We calculate the change in volume per atom of 11 point defects in crystals that contain platinum with rVV10 in the unnamed code, one candidate at a time, until one comes within 0.10 % of −0.63 %.

From earlier calculations, the distance to the site's neighbours of every candidate is already known:

| candidate | crystal structure | defect | mean distance to neighbours (Å) |
|---|---|---|---|
| PtSe2 | CdI2 type | Mg-doped, cell of 27 atoms | 2.668 |
| TiNb2PtS8 | P3m1 | W-doped, cell of 48 atoms | 2.477 |
| TiPt2SnSe8 | P3m1 | Al-doped, cell of 48 atoms | 2.615 |
| ZrPtTeS3 | P3m1 | 16.7% As | 2.517 |
| Pt5Te2Se8 | C2/m | S-doped, cell of 30 atoms | 2.477 |
| HfPtSn2S8 | P3m1 | Br-doped, cell of 36 atoms | 2.915 |
| HfPtTe2Se2 | P3m1 | Bi-doped, cell of 24 atoms | 2.782 |
| PtS2 | CdI2 type | 25% V | 2.422 |
| PtMoTe4 | P-6m2 | Sc-doped, cell of 24 atoms | 2.888 |
| Pt2Sn3S10 | C2/m | Br-doped, cell of 45 atoms | 2.901 |
| PtSnSe4 | P-3m1 | Ga-doped, cell of 24 atoms | 2.678 |

In earlier results for point defects in crystals that contain platinum, the change in volume per atom was mostly larger where the distance to the site's neighbours was larger. We use that to pick the next candidate.

The first candidate is ZrPtTeS3 with 16.7% As, and its change in volume per atom comes out at 0.92 %.

Too high, so we pick a candidate with a smaller distance to the site's neighbours. PtS2 with 25% V has 2.422 Å and gives −0.69 %.

This crystal meets the target within the tolerance. The search took two runs in total.